This section finds the share of Ni replaced by Pt at which CoNi3 (Cu3Au type) has a lattice parameter a of 3.822 Å, within 0.010 Å. The runs use EAM in LAMMPS. Values can be obtained at 0, 16.7, 83.3 and 100 %, but not in between.

Starting at 16.7 %, the value is 3.551 Å. This is below the target. A second run, at 0 %, is needed to find the direction. It gives 3.526 Å. The last step went the wrong way. The next run is at 83.3 %, on the other side. It gives 3.769 Å. This is closer, but still short of the target. The next run goes on to 100 %. It gives 3.821 Å. That is within the tolerance, so no further run is needed.